Target: a minimum direct gap of 0.629 eV for Ca3SbN (Pm-3m), within 0.007 eV. Setting: biaxial strain in the (111) plane. Method: r2SCAN in VASP. Calculations are available only at -3, -2, -1 and 0 %.

The first run, at 0 %, gives 0.723 eV.

The search began at an end of the available settings. That result exceeds the target. The next candidate is -2 %, on the only side left. It yields 0.629 eV. It matches the target of 0.629 eV within the tolerance. No further runs are needed.